## Which of the crystals that contain gallium has the wanted band gap?

We search 13 crystals that contain gallium for a band gap of 3.4 eV, within 0.1 eV, using LDA calculations in Quantum ESPRESSO 7.5, one candidate after another. The table below lists the volume per atom of every candidate, taken from earlier calculations.

```
candidate    structure  volume per atom (Å³)
GaSi         rock salt                 16.74
GaAgO2            R-3m                 11.45
Ga2Fe4Co          R-3m                 10.91
GaHO2           Pmn2_1                  7.57
Ga2InSb3          P3m1                 29.60
GaIn3Bi4         P-43m                 35.09
AlGa2Co2         P-3m1                 12.83
Ba2ScGaO4F2     I4/mmm                 13.05
AlGaO3             R-3                  8.90
AlGa2SbP2         P3m1                 22.25
Ga2InN3           P3m1                 12.35
ScGa2N3           P3m1                 11.98
AlGaSbAs          P3m1                 24.94
```

For crystals that contain gallium, the volume per atom and the band gap mostly move in opposite directions in earlier results, with a larger volume per atom going with a smaller band gap. The choice below follows this.

As a first candidate, GaHO2 gives 3.7 eV.

Since the result is too high, we pick a crystal with a larger volume per atom, namely AlGaO3 (8.90 Å³), and get 4.4 eV.

Against the rule of thumb, AlGaO3 takes the result further from the target. Clearly volume per atom is not the only factor, and the search continues. Since the result is too high, we pick a crystal with a larger volume per atom, namely Ba2ScGaO4F2 (13.05 Å³), and get 3.5 eV.

Ba2ScGaO4F2 meets the target of 3.4 eV with 3.5 eV, after three runs.